## Target elastic constant C11 among crystals that contain aluminium

It is to be determined which of 17 crystals that contain aluminium reaches an elastic constant C11 of 115 GPa, with a tolerance of 10 GPa. The calculations are run one candidate at a time in UPET, with PET-MAD-S 1.6+D3(BJ). From earlier calculations, the following values of formation energy are available for the candidates:

| candidate | formation energy (eV/atom) |
|---|---|
| YSc2Al2N5 (R-3m) | -1.8288 |
| AlGa2InSb4 (P3m1) | -0.1891 |
| YAlN2 (P4/mmm) | -1.3071 |
| AlCd2AgSe4 (I-42m) | -0.7333 |
| Al8Te2Se3S3 (P3m1) | -0.7617 |
| GaAlN2 (P3m1) | -1.2036 |
| Al3Ga5S8 (P3m1) | -0.9375 |
| ScAl2F9 (P4/mmm) | -3.9367 |
| AlSb (wurtzite) | -0.2161 |
| YAlInN3 (P3m1) | -1.0503 |
| Al8Se7S (P3m1) | -0.8368 |
| InAlSb2 (P-4m2) | -0.2039 |
| ScAlGaN3 (I4mm) | -1.3093 |
| AlAsSe2S2 (P-4) | -0.4899 |
| Al3GaPN3 (P6_3mc) | -1.0697 |
| ZnAlBS4 (I-4) | -0.9831 |
| AlGa2P3 (P3m1) | -0.5857 |

Earlier results for crystals that contain aluminium show that those with a higher formation energy mostly have a lower elastic constant C11. This was used to guide the choice of candidates.

The search is started with ScAlGaN3. Its elastic constant C11 is found to be 486 GPa.

Since the value is too high, a higher formation energy is looked for. AlGa2InSb4 (-0.1891 eV/atom) is chosen and gives 87 GPa.

Following a straight line through the last two results, a formation energy of about -0.2677 eV/atom should fit. AlSb, with -0.2161 eV/atom, is the nearest remaining and gives 93 GPa.

The value lies below the target, and a candidate with a lower formation energy is taken: AlAsSe2S2 (-0.4899 eV/atom), which gives 64 GPa.

With AlAsSe2S2, the result moved away from the target instead of toward it. The formation energy is evidently not all that counts, and further candidates are tried. With the result below the target, Al8Te2Se3S3 is calculated next, as its formation energy of -0.7617 eV/atom is lower. This yields 95 GPa.

Fitting a straight line to the last two results gives a formation energy of about -0.9371 eV/atom. So Al3Ga5S8 is next, at -0.9375 eV/atom. Its result is 121 GPa.

The target of 115 GPa is met within the tolerance, so this crystal is the one that was looked for.